We searched for the pressure that brought the lattice parameter c of ZnHgSeS (R3m) to 20.0935 Å, within 0.0200 Å, using PBEsol calculations in VASP. The available settings were 0, 1, 2 and 4 GPa, and no runs were made at other values.

The search began with a run at 0 GPa and a result of 20.2859 Å.

The value at that point was too high. Since pressure usually shortens the lattice parameters, the next run used 1 GPa, which gave 20.2168 Å.

Drawing a straight line through the last two results gave about 2.8 GPa for the target. The run at 2 GPa, the nearest possible setting, gave 20.1555 Å.

The last step went the right way but not far enough, so the next run was made further on, at 4 GPa. It gave 20.0511 Å.

The search ended without a match. Between 2 GPa and 4 GPa, which are neighbours among the available settings, the result crossed 20.0935 Å, yet neither value was close enough. Of the two, 4 GPa was closer with 20.0511 Å. Interpolating linearly gave an estimate of about 3.2 GPa.